For ZrO2 (P4_2/nmc), the question is which thickness of a film with (100) faces gives an electron affinity of 2.833 eV within 0.010 eV. It is answered with PBE calculations, run in GPAW 26.7.0. The crystal structures had been relaxed with PBEsol before these calculations. The choice is limited to 3.6, 7.2, 10.8 and 14.3 Å, since these are the only settings at which runs can be made.

A first run is made at 14.3 Å. It gives 2.540 eV. The search began at the edge of the available settings, where the result came out too low. This leaves one direction open, and the run with 10.8 Å gives 2.579 eV. The result approached the target but fell short, so the search continues at 7.2 Å, which gives 2.673 eV. Moving on in the same direction, the next run at 3.6 Å gives 2.836 eV. Since this falls within the tolerance, the search is complete after four runs.